Task for ZrHfSi2O8 (I-4m2): tune the strain along [100] under uniaxial stress until the band gap hits 4.60 eV, within 0.01 eV. All runs use PBE in ABINIT. The only settings we can calculate are -2.4, -1.2, 0, +1.2 and +2.4 %.

We start at 0 % and get 4.69 eV. Above target, direction unknown. Second run at −2.4 %: 4.78 eV. The linear estimate from the last two runs points to +2.4 %. We run at +2.4 %, the closest setting we have, and get 4.60 eV. This is within the tolerance, so the search stops here.